# The density of AlCo (CsCl type) as a function of strain along [001] under uniaxial stress

At which strain along [001] under uniaxial stress does AlCo (CsCl type) have a density of 6.58 g/cm³, within 0.01 g/cm³? Calculations with EAM in LAMMPS provide the answer. It is worth keeping in mind that the runs are limited to a fixed set of settings, namely -2, -1, 0, +1 and +2 %.

The search begins at 0 %, where the value is 6.52 g/cm³. As stretching a crystal usually lowers its density, and the present value is too low, the search moves towards -2 %. With this setting we obtain 6.58 g/cm³. The result therefore meets the target of 6.58 g/cm³ within the tolerance, and we end the search.